### A search through crystals that contain aluminium for a wanted effective hole mass

The question in this part is which of 11 crystals that contain aluminium has an effective hole mass of 0.09 mₑ, within 0.02 mₑ, where the effective hole mass is calculated for one candidate at a time with r2SCAN+rVV10 in VASP 6.6.1. The band gap of each candidate is already known from earlier calculations and is listed in the table below.

```
candidate             band gap (eV)
Al2Ga2Sb3P (Cmm2)               0.5
LaScAl2O6 (P4/mmm)              2.4
Al2GaP3 (Imm2)                  1.9
Al3Sb2As (P3m1)                 0.8
AlN (wurtzite)                  4.9
AlSiTe (R-3m)                   1.1
AlGa2B3As3N3 (P-62m)            0.8
Al2B4As3N3 (Amm2)               0.8
Al2GaAs3 (Imm2)                 1.7
Al2GaSb3 (Imm2)                 1.0
AlIn2SbAs2 (Imm2)               0.4
```

Among crystals that contain aluminium, previous results suggest that when the band gap is larger, the effective hole mass is mostly larger too, so this relation was used to select candidates.

The first candidate is Al2Ga2Sb3P, whose effective hole mass comes out as 0.17 mₑ.

As this is too high, a crystal with a smaller band gap was needed, so AlIn2SbAs2 (band gap of 0.4 eV) came next and gave 0.09 mₑ.

As this falls within the allowed deviation from 0.09 mₑ, this crystal is the one that was sought, and the search stopped here.